## Finding the strain along [001] under uniaxial stress for a target minimum direct gap in MgGeO3 (C2/c)

The question is at which strain along [001] under uniaxial stress the minimum direct gap of MgGeO3 (C2/c) reaches 2.691 eV, within 0.007 eV. Calculations with PBEsol in VASP answer it. Runs can be carried out at 0, +1.2, +2.4 and +3.6 % and at no other settings.

At 0 %, the first run gives 2.734 eV.

With the starting setting at the edge of what is available and its result above the target, the search can only proceed in one direction. It moves to +2.4 %, where the calculation returns 2.645 eV.

Drawing a straight line through the last two results gives about +1.2 % for the target. The nearest setting available is +1.2 %. It yields 2.692 eV.

This is within the tolerance of the target. The search stops here.